Among 8 crystals that contain lead, one with a formation energy of -2.797 eV/atom to within 0.060 eV/atom was sought. Candidates were calculated one at a time with MACE-MPA-0+D3(BJ) in MACE 0.3.16. The volume per atom of each candidate, known from earlier calculations, is listed in the following table.

| candidate | structure | volume per atom (Å³) |
|---|---|---|
| Zr2SiPbO8 | I-4 | 11.331 |
| Ba2TiPbO6 | Amm2 | 14.838 |
| BaZr2PbO6 | Fm-3m | 14.907 |
| HfAl2PbO6 | R32 | 10.640 |
| HfTiPb2O6 | Fm-3m | 13.192 |
| PbZrO3 | Pnma | 14.347 |
| PbO | Pbcm | 19.391 |
| GePbN2O | Cm | 16.333 |

The choice of candidates was guided by earlier results for crystals that contain lead, in which those with a larger volume per atom mostly show a higher formation energy.

The search opens with PbZrO3, whose formation energy comes out at -2.647 eV/atom.

Too high. A crystal with a smaller volume per atom is chosen, HfTiPb2O6 (13.192 Å³), and gives -2.634 eV/atom.

With HfTiPb2O6, the result departs from the target instead of approaching it, so the volume per atom cannot be the only factor. As the value is above the target, Zr2SiPbO8 is chosen next for its smaller volume per atom of 11.331 Å³, and it gives -2.756 eV/atom.

Because this result lies within the tolerance, this crystal is the one sought, identified after three runs.